Among 8 crystals of space group P3m1 that contain sulfur, the aim was to find one with an effective hole mass of 0.424 mₑ within 0.040 mₑ. The effective hole mass was calculated for one candidate at a time with PBE in Quantum ESPRESSO 7.5. Structural relaxation had been carried out beforehand with PBEsol, and those structures were used without change. Earlier calculations had given the minimum direct gap of every candidate. These values are collected in the following table.

| candidate | minimum direct gap (eV) |
|---|---|
| RbLiS2 | 1.45 |
| KLiS2 | 1.44 |
| ZnCdHgS3 | 0.55 |
| Mg2Cd4SeS5 | 1.04 |
| Cd4Pb2SeS5 | 1.20 |
| Zn2Cd4SeS5 | 0.75 |
| Cd2SeS | 0.75 |
| Al2CS | 2.24 |

The choice was guided by earlier results for crystals of space group P3m1 that contain sulfur, in which a larger minimum direct gap mostly went with a larger effective hole mass. The first candidate was Al2CS, for which the effective hole mass came out as 0.530 mₑ. The value was above the target. A crystal with a smaller minimum direct gap, RbLiS2 at 1.45 eV, was calculated next and yielded 1.456 mₑ. For RbLiS2, the value moved away from the target in spite of the rule of thumb. Other factors besides the minimum direct gap evidently played a role, and further candidates were calculated. The next candidate, Zn2Cd4SeS5, was chosen for its smaller minimum direct gap of 0.75 eV, because the previous value was too high. It gave 0.366 mₑ. The result was too low, so a crystal with a larger minimum direct gap was chosen next: Mg2Cd4SeS5, with a minimum direct gap of 1.04 eV. It gave 0.400 mₑ. This crystal was therefore the one sought, and the search ended.